Which of 9 crystals of space group R-3m has an effective electron mass of 0.496 mₑ, within 0.020 mₑ? The effective electron mass is calculated for one candidate at a time. The calculations use SCAN in VASP 6.6.1.

The table below shows the band gap for each candidate. These values come from earlier calculations.

```
candidate	band gap (eV)
AlCuO2	2.3
InCuO2	0.7
YInN2	2.0
RbBiSe2	1.3
ZrHfO4	4.0
ScInN2	2.3
GaCuO2	1.2
CaCN2	3.9
NaNbN2	1.1
```

Among crystals of space group R-3m, a larger band gap mostly goes with a larger effective electron mass. Earlier results show this. We use it to pick the next candidate.

The first candidate is AlCuO2. Its effective electron mass comes out at 0.724 mₑ. The value is too high. The next crystal, GaCuO2, has a smaller band gap: 1.2 eV. It gives 0.478 mₑ. GaCuO2 reaches 0.478 mₑ, close enough to 0.496 mₑ. It took two runs to find it.